Problem: which of 11 films with (010) faces has a minimum direct gap of 0.6 eV, within 0.1 eV? The minimum direct gap is calculated with PBEsol in VASP 6.6.1, one candidate at a time. Earlier calculations give the mean nearest-neighbour distance for each candidate, as listed below.

| candidate | crystal structure | film | mean nearest-neighbour distance (Å) |
|---|---|---|---|
| Li3AlGa2O6(010) | C2/m | 8.6 Å | 1.9337 |
| GeSnSb2Te3Se2(010) | Cm | 11.8 Å | 2.7121 |
| CdBiS2Br(010) | C2/m | 6.0 Å | 2.5942 |
| ZnCdSnO4(010) | – | 10 Å, Zn at the surface | 2.0392 |
| Na2CdSnSe4(010) | C2/m | 8.0 Å | 2.6601 |
| SiGeO4(010) | P2_1/c | 8.6 Å | 1.7675 |
| Ga2InAs3(010) | Cmc2_1 | 3.5 Å | 2.4441 |
| RuAs2(010) | Pnnm | 12.3 Å | 2.4044 |
| Sc2Sb2Te5Se(010) | Cm | 8.0 Å | 2.7496 |
| Sr2CN2Cl2(010) | C2/m | 8.5 Å | 2.0677 |
| AlIn2Sb2As(010) | Imm2 | 19.9 Å | 2.6221 |

Within films with (010) faces, earlier results show that candidates with a larger mean nearest-neighbour distance mostly have a smaller minimum direct gap. The next candidate is chosen accordingly.

SiGeO4(010) is calculated first and gives 3.0 eV. The value is above the target. The next candidate, CdBiS2Br(010), has a larger mean nearest-neighbour distance of 2.5942 Å and yields 1.0 eV. Since the value exceeds the target, we move to a larger mean nearest-neighbour distance and take GeSnSb2Te3Se2(010), whose mean nearest-neighbour distance is 2.7121 Å. The result is 0.6 eV. The result is within the tolerance, so this is the crystal that was looked for.